Finding the biaxial strain in its plane at which MoTe2 (single layer) has the desired ionisation energy

At what biaxial strain in its plane does the ionisation energy of MoTe2 (single layer) reach 5.10 eV, within 0.01 eV? This is determined by calculations with PBE in CP2K. The available settings are limited to 0, +1.2, +2.4 and +3.6 %, and no runs can be made at other values.

At 0 %, the first calculation yields 4.91 eV. The first value, obtained at the extreme setting, falls short of the target. Only one side is left open, and the next run, with +2.4 %, gives 5.03 eV.

The last two runs, joined by a straight line, point to about +3.8 %. At +3.6 %, the nearest setting available, the result is 5.09 eV. This value meets the tolerance, and no further runs are needed.